We want the biaxial strain in the (001) plane that brings the volume per atom of TaNbRu2 (P4/mmm) to 15.66 Å³, with a tolerance of 0.02 Å³. To find it, we run calculations with PBEsol in VASP at several settings. Keep in mind that results can be obtained for -1.6, -0.8, 0, +0.8 and +1.6 % only, so those are the settings we can check.

We start at −1.6 %. The result is 15.38 Å³.

With the result too low, we use a piece of physics: stretching a crystal usually gives it more volume. That puts the next setting at 0 %, and the calculation gives 15.56 Å³.

Drawing a straight line through the last two points, we expect the target near +0.89 %. We run the closest setting, +0.8 %, and get 15.65 Å³.

This meets the target of 15.66 Å³ within the tolerance, which took three runs in all.